Among 11 crystals of space group P3m1 that contain carbon, one is sought whose estimated Vickers hardness equals 18 GPa to within 1 GPa. Candidates are calculated in turn with PBEsol, using the unnamed plane-wave code. Listed below is the volume per atom of each candidate, as found in earlier calculations.

\begin{tabular}{lr}
\hline
candidate & volume per atom (Å³) \\
\hline
Ge3C & 16.96 \\
Si2Ge2SnC & 19.36 \\
GeC & 11.88 \\
Si7GeC8 & 10.52 \\
Si7SnC8 & 10.99 \\
Si11C & 18.42 \\
Si2Ge3C & 17.92 \\
Ge3Sn2C & 22.26 \\
GeSn2C & 21.71 \\
Si3Ge2SnC2 & 16.79 \\
Si4GeC & 16.93 \\
\hline
\end{tabular}

Within crystals of space group P3m1 that contain carbon, earlier calculations show that a lower estimated Vickers hardness mostly accompanies a larger volume per atom. Candidates are chosen with this in mind.

For Si7GeC8, the first candidate, the calculation yields 27 GPa.

The value lies above the target. The search therefore turns to Si3Ge2SnC2, whose volume per atom of 16.79 Å³ is larger, and obtains 9 GPa.

As the result falls short of the target, the next candidate should have a smaller volume per atom. GeC, with 11.88 Å³, gives 23 GPa.

The search is concluded with a negative result. According to the results so far and the rule applied, the volume per atom of the sought crystal ought to lie in the interval from 11.88 Å³ to 16.79 Å³. Every untried candidate lies outside it. The closest value recorded is 23 GPa, for GeC.